Screening crystals of space group I4/mmm that contain cobalt by mean nearest-neighbour distance

The question is which of 10 crystals of space group I4/mmm that contain cobalt comes within 0.009 Å of a mean nearest-neighbour distance of 2.397 Å. Calculations with LDA in SIESTA check one candidate at a time. The mean atomic mass of each candidate, known beforehand, appears below.

| candidate | mean atomic mass (u) |
|---|---|
| SrCo2Ge2 | 70.1 |
| TaCo2W2 | 133.3 |
| CaCo2Ge2 | 60.6 |
| Sr3Co2Br2O5 | 51.7 |
| CoSi2 | 38.4 |
| Fe4Co | 56.5 |
| TlCo2S2 | 77.3 |
| CoNi2Sn6 | 98.7 |
| HfCo2Si2 | 70.5 |
| YCo2Ge2 | 70.4 |

Earlier results for crystals of space group I4/mmm that contain cobalt show a trend: the mean atomic masses and mean nearest-neighbour distances mostly rise together. This trend steers the choice of the next candidate. For CoSi2, the first candidate, the calculation gives 2.312 Å. The value is too low. Next comes CaCo2Ge2, with a higher mean atomic mass of 60.6 u, and it gives 2.443 Å. By a straight line through the last two results, the target lies near a mean atomic mass of 52.8 u. Closest among those left is Sr3Co2Br2O5 with 51.7 u, and it gives 2.231 Å. A linear estimate points to a mean atomic mass of roughly 58.7 u. The closest remaining candidate is Fe4Co, with 56.5 u. It yields 2.393 Å. That is within the tolerance, so this crystal is the one sought. The search stops here.